Which of 14 crystals of four elements comes to a volume per atom of 33.681 Å³, give or take 0.600 Å³? To find out, rev-vdW-DF2 calculations in VASP 6.6.1 are run for one candidate at a time. The mean atomic mass of every candidate is already known and is listed below.

| candidate | structure | mean atomic mass (u) |
|---|---|---|
| GeBiSbS4 | Cm | 75.9 |
| GaInTeSe | R3m | 97.8 |
| SrBiS2F | P4/nmm | 75.9 |
| PtMoTe2Se2 | Pm | 117.4 |
| TiNbSeS3 | P3m1 | 52.7 |
| YZnTlC2 | P-4m2 | 76.5 |
| CdSnI3Br | Cm | 115.3 |
| Ge2SnTe2Se | P3m1 | 99.7 |
| Sc2BiBrO4 | P4/mmm | 55.3 |
| TiPtMoSe6 | R3 | 90.3 |
| MgSiAsP | R3m | 39.6 |
| HfTaSe3S | P3m1 | 104.7 |
| ZrPt2SnS8 | P2 | 71.4 |
| SnBiSbTe4 | C2/m | 137.1 |

Earlier results for crystals of four elements show that those with a higher mean atomic mass mostly have a larger volume per atom, and this guides the choice of candidates.

The calculation for YZnTlC2, the first candidate, yields a volume per atom of 18.882 Å³.

The value is too low, which points to a higher mean atomic mass. The next choice, SnBiSbTe4 at 137.1 u, yields 33.373 Å³.

The result lies within the allowed deviation from the target, and this crystal ends the search.